## Biaxial strain in the (001) plane and the strain normal to the plane of In2O3 (Pbca): locating a target value

We want the strain normal to the plane of In2O3 (Pbca) to be 1.808 %, within 0.300 %. The question is which biaxial strain in the (001) plane gives this. Calculations with PET-MAD-S 1.6 in UPET answer it. Calculations are available only at -3, -1.5, +1.5 and +3 %.

Start with −3 %. The calculation returns 3.462 %. We have a value that is too high. It is known that a crystal that is stretched in a plane usually gets thinner across it. This points to −1.5 % as the next setting. That run gives 1.606 %. This meets the target of 1.808 % within the tolerance. The search took two runs.